**Search over biaxial strain in the (001) plane for a target density in LiDyPd4 (F-43m)**

For LiDyPd4 (F-43m), the biaxial strain in the (001) plane was sought at which the density equalled 9.75 g/cm³ to within 0.01 g/cm³. All runs used PBEsol in VASP 6.6.1. Only the settings -2.25, -1.5, -0.75 and 0 % were available for runs.

At 0 %, the initial run yielded 9.59 g/cm³. The last result was too low. The next setting, -1.5 %, was chosen on the side indicated by the fact that stretching a crystal usually lowers its density. It gave 9.75 g/cm³. That value lay within the tolerance, and the search was closed.